Adjustment of the biaxial strain in the (001) plane for a chosen band gap of CuAgS (Cmcm)

At what biaxial strain in the (001) plane does the band gap of CuAgS (Cmcm) come to 0.55 eV, within 0.01 eV? Calculations with mBJ in VASP 6.6.1 provide the answer. I took the structures from an earlier relaxation with r2SCAN. Only a fixed set of settings could be run, namely -3, -2, -1 and 0 %.

The starting point was -1 %, where the value came out as 0.51 eV. Too low a value and no indication of direction led to a second run, at -3 %, which yielded 0.42 eV. According to a linear estimate, the target lies at about -0.1 %. The run at 0 %, as close to this as the settings allow, gave 0.55 eV. The result meets the target of 0.55 eV within the tolerance, which ended the search after three runs.